Aim: find the strain along [001] under uniaxial stress at which AlIn2SbAs2 (Imm2) has a mean nearest-neighbour distance of 2.5776 Å, within 0.0005 Å. Method: LDA, run in VASP 6.6.1. The available settings are -2, -1, 0, +1 and +2 %, and no others.

The search begins at 0 %, which gives 2.5795 Å.

So far the result is too high. It is known that stretching a crystal usually moves its atoms apart. The search therefore moves to −1 %, which gives 2.5773 Å.

This is close enough, and the search ends.